Exercise: which of 13 crystals of four elements has a band gap of 0.51 eV, within 0.07 eV? The band gap is calculated with r2SCAN+rVV10 in VASP, one candidate at a time.

Each candidate's formation energy is known from earlier calculations and is shown in the table.

```
candidate    structure  formation energy (eV/atom)
Sc3Ge2BiTe8         Pm                      -0.787
Sc4GeTe6S        P-3m1                      -1.236
NbW2MoTe8        P-6m2                      -0.240
HfAlIrRu         F-43m                      -1.071
YScAlN3           P3m1                      -1.804
ZrSi4Ge2C3        Imm2                       0.069
CaZnSn2O4         P4mm                      -1.802
CaZnGeAs2        P-6m2                      -0.480
Y3Al3Ni2Pd         P-6                      -0.720
Co2NiIrGe4          Pm                      -0.210
AlGaAg2S4          I-4                      -0.808
Zn2GeSn3O6        P4mm                      -1.289
Cr2SeI2O          Pmm2                      -0.967
```

Earlier results for crystals of four elements show that those with a higher formation energy mostly have a smaller band gap. We use this to choose the next candidate. First we calculate ZrSi4Ge2C3. This gives 0.00 eV. The value is below the target. The next candidate should have a lower formation energy. We take NbW2MoTe8, whose formation energy is -0.240 eV/atom. The result is 0.00 eV. This is too low. So we pick a crystal with a lower formation energy: Sc3Ge2BiTe8, with -0.787 eV/atom. It gives 0.00 eV. The value falls short of the target. Next is Sc4GeTe6S, with a lower formation energy, namely -1.236 eV/atom. The calculation gives 0.27 eV. A straight line through the last two results puts the target at a formation energy of about -1.635 eV/atom. Of the crystals left, CaZnSn2O4 comes nearest, with -1.802 eV/atom. It gives 1.67 eV. A linear estimate from the last two results gives a formation energy of about -1.333 eV/atom. Among the crystals left, Zn2GeSn3O6 is nearest, at -1.289 eV/atom. There we get 1.39 eV. Summary of the search. Lower bound on the formation energy: -1.289 eV/atom. Upper bound: -1.236 eV/atom. Both bounds follow from the results so far and the search rule. Untried candidates in this range: none. Closest result: Sc4GeTe6S, with 0.27 eV.